The question is which biaxial strain in the (001) plane gives SnO2 (rutile) a minimum direct gap of 1.534 eV, within 0.007 eV. Runs at several settings with MS2 in GPAW answer it. Structural relaxation was done beforehand, with PBEsol. For reference, the available settings are -1.5, -1, -0.5 and 0 %, and no others.

We begin at 0 %, which gives 1.401 eV.
Since the first run already used the outermost setting and fell short, only one side of the range is left to try. With -1 %, the value comes out at 1.493 eV.
A linear estimate based on the two most recent runs points to about -1.45 %. Running at the nearest setting, -1.5 %, gives 1.538 eV.
That is close enough to the target of 1.534 eV, and the search stops here.